At what strain along [110] under uniaxial stress does the mean nearest-neighbour distance of Sc4InN5 (I4/mmm) reach 2.2098 Å, within 0.0006 Å? We answer this with PBEsol calculations in VASP 6.6.1. Runs are limited to 0, +1, +2 and +3 %, and no intermediate settings are available.

We begin at 0 %, which gives 2.2220 Å.

At the extreme setting used first, the value was too high. Settings on one side are therefore the only ones left, and +1 % was tried next. It gave 2.2177 Å.

The last two results define a straight line that meets the target at about +2.8 %. At +3 %, the nearest setting available, the value is 2.2094 Å.

The deviation from the target is now within the tolerance. In all, three runs were made.